The goal is the strain along the line at right angles to a shortest lattice vector under uniaxial stress that brings the electron affinity of TaVGeS6 (single layer) to 5.72 eV, with a tolerance of 0.01 eV. The runs use LDA in GPAW 26.7.0. For this question, the workflow performs runs at 0, +1.5, +3 and +6 % and at no intermediate setting.

Starting at 0 %, the calculation gives 5.58 eV.
The opening run at the extreme setting falls short of the target. This leaves settings on one side only, and +1.5 % comes next, with a result of 5.61 eV.
The last two runs, joined by a straight line, point to roughly +7.0 %. At +6 %, the nearest available setting, the result is 5.71 eV.
The run at +6 % gives 5.71 eV, which meets the target of 5.72 eV. The search takes three runs.